# A screen of crystals that contain aluminium for a chosen maximum atomic spin moment

Among 8 crystals that contain aluminium, we looked for one with a maximum atomic spin moment of 0.52 μB, within 0.08 μB. The maximum atomic spin moment was calculated with WC in GPAW, candidate by candidate.

The volume per atom of every candidate was already known from earlier calculations. Here they are.

```
candidate   structure  volume per atom (Å³)
Mn3AlC          Pm-3m                  10.7
CrAlFe2       Heusler                  11.1
AlCo             R-3m                  12.1
Mn2AlCo4Ge     P4/mmm                  11.3
MnAlCo2       Heusler                  11.3
AlFe2Mo       Heusler                  12.2
AlFe3           Fm-3m                  11.5
TiAl5             R32                  16.1
```

For crystals that contain aluminium, earlier data linked volume per atom and maximum atomic spin moment. A larger volume per atom mostly came with a smaller maximum atomic spin moment. That guided which candidate we tried.

The first candidate was MnAlCo2. Its maximum atomic spin moment came out as 2.52 μB. This was too high. We picked AlFe2Mo, with a larger volume per atom of 12.2 Å³. The result was 0.43 μB. A straight line through the last two results put the target at a volume per atom of about 12.2 Å³. Of the crystals left, AlCo came nearest, with 12.1 Å³. It gave 0.62 μB. The target window for volume per atom was set at 12.1 Å³ to 12.2 Å³. It followed from the earlier results and the rule that guided the search. No candidate left untried had a volume per atom inside it. The nearest value was AlFe2Mo's, 0.43 μB. The search ended there.